The question here is the pressure at which GaB7N8 (Imm2) attains a band gap of 2.67 eV, within 0.01 eV, and it is answered by calculations with B3LYP in VASP 6.6.1. The crystal structures had been relaxed with r2SCAN+D3(BJ) before these calculations. Runs could be performed at 0, 0.5, 1 and 1.5 GPa and at no other settings.

A first calculation at 0 GPa gives 2.87 eV. With the first run placed at the extreme end of the range and its result too high, the search could only move in one direction. 0.5 GPa was therefore tried next, giving 2.80 eV. By a linear estimate from the last two runs, the target lies at about 1.43 GPa. At 1.5 GPa, the nearest setting available, the value is 2.67 eV. That result is within the tolerance, and no further runs were needed.

In the table that follows, the runs discussed above are given in chronological order.

```json
[
  {"pressure (GPa)": 0, "band gap (eV)": 2.87},
  {"pressure (GPa)": 0.5, "band gap (eV)": 2.80},
  {"pressure (GPa)": 1.5, "band gap (eV)": 2.67}
]
```